At which share of Te replaced by Se does the band gap of MoTe2 (single layer) reach 1.27 eV, within 0.02 eV? We answer this with PBE calculations in GPAW 26.7.0 with local orbitals. Only a fixed set of settings can be used. These are 0, 33.3, 66.7, 83.3 and 100 %.

We start at 0 %. The result is 1.04 eV.

The first setting lies at the end of the range. Its value is too low. So the search continues on the one side that is left, with 66.7 %. This gives 1.27 eV.

This is close enough to 1.27 eV. The search ends after two runs.